Worked exercise: screening crystals that contain titanium for a given maximum lasting d-shell moment

Out of 13 crystals that contain titanium, the aim was to find one with a maximum lasting d-shell moment of 0.285 μB, allowing 0.020 μB. Candidates were calculated one after another with PBEsol+DMFT in w2dynamics. We took the crystal structures as previously relaxed with r2SCAN. DMFT describes the paramagnet at 600 K. Earlier calculations had given the maximum instantaneous d-shell moment for every candidate. These values are collected in the following table.

| candidate | max. instantaneous moment of a d shell (μB) |
|---|---|
| TiSiGe (F222) | 1.6 |
| SrTiO3 (P2_1/m) | 1.2 |
| Ti2VWSi4 (Pmm2) | 1.9 |
| Ti4CO (I4_1md) | 1.6 |
| TiGeO4 (F-43m) | 1.2 |
| TiAl2Ru (F-43m) | 1.6 |
| ZrHfTiN3 (P3m1) | 1.4 |
| CdTiO3 (R3c) | 1.2 |
| Ti3SbO2 (P-3m1) | 1.6 |
| TiAu (CsCl type) | 1.8 |
| TiRuO4 (P2_1/c) | 1.9 |
| TiAl3Ni2 (P4/mmm) | 1.7 |
| ZrTiSi4 (Amm2) | 1.6 |

For crystals that contain titanium, earlier results indicated that a larger maximum instantaneous d-shell moment mostly went with a larger maximum lasting d-shell moment. We used this to choose among the candidates. The search started with ZrTiSi4. Its maximum lasting d-shell moment was 0.082 μB. The value lay below the target, so the search moved to a larger maximum instantaneous d-shell moment. For TiAl3Ni2, with 1.7 μB, the calculation gave 0.292 μB. This crystal met the target within the tolerance, and the search ended after two runs.